Sought among 9 crystals of space group P-6m2: a mean nearest-neighbour distance of 2.322 Å, within 0.020 Å. Candidates are calculated one at a time with PBE+D3(BJ) in GPAW 26.7.0. Mean atomic mass, already known, for each candidate:

```
candidate	mean atomic mass (u)
WMoO4	57
VInSe2O2	59
TaAlSe4	87
InB2Sb3	84
V3ReSe4S4	65
GaCuSeS	61
AlB2PN2	18
SbAsP2Cl2	55
TaAsI	128
```

Earlier results for crystals of space group P-6m2 show that a higher mean atomic mass mostly goes with a larger mean nearest-neighbour distance. This guides the choice of candidates.

First candidate: WMoO4, 2.039 Å.

Below the target, so a higher mean atomic mass is tried next. InB2Sb3, at 84 u, gives 2.327 Å.

This crystal is the one looked for, and the search ends here.